Calculations with HSE06@PBE in GPAW 26.7.0 are used to determine the biaxial strain in the (11-20) plane at which the band gap of K4HgP2 (R-3m) equals 1.61 eV, within 0.01 eV. Structural relaxation preceded these calculations and was carried out with r2SCAN. Calculations are available only at the following settings: -0.5, 0, +0.5 and +1 %.

A first calculation at +1 % gives 1.53 eV. The first run used the extreme setting at one end of the available range, and its value was already too low. Only settings on one side of it could therefore raise the value, and the next run used +0.5 %, which gave 1.56 eV. From a straight line through the two latest runs, the target lies at about -0.33 %. The nearest setting available is -0.5 %. It gives 1.61 eV. The deviation from the target is within the tolerance. The search therefore ends.